Selection from crystals of space group R3m by minimum optical phonon frequency

Which of 9 crystals of space group R3m has a minimum optical phonon frequency of 51 cm⁻¹, within 3 cm⁻¹? The minimum optical phonon frequency is calculated with MACE-MPA-0 in MACE, one candidate at a time. For each candidate, the volume per atom from previous calculations is given in the table below.

```
candidate   volume per atom (Å³)
Zn4HgSe2S3                22.780
AlGa4N5                   11.471
HfTiNb2Si4                17.086
ZrSi4C5                   11.696
MnCdO2                    15.573
GePb9                     40.338
Al3InSbAs3                26.246
CaMgSO                    15.931
In2CS                     21.286
```

As a guide, earlier data on crystals of space group R3m show that the minimum optical phonon frequency is mostly lower for those whose volume per atom is larger.

Candidate 1 is GePb9, and the result is 11 cm⁻¹.

With the result too low, the search turns to a smaller volume per atom. Zn4HgSe2S3, with 22.780 Å³, gives 26 cm⁻¹.

Too low. Moving to a smaller volume per atom, the next candidate is HfTiNb2Si4 (17.086 Å³), with a result of 90 cm⁻¹.

From a straight line through the last two results, the target corresponds to a volume per atom of about 20.556 Å³. The nearest candidate left is In2CS, with 21.286 Å³. It gives 50 cm⁻¹.

This matches the target within the tolerance, so this crystal is the one sought.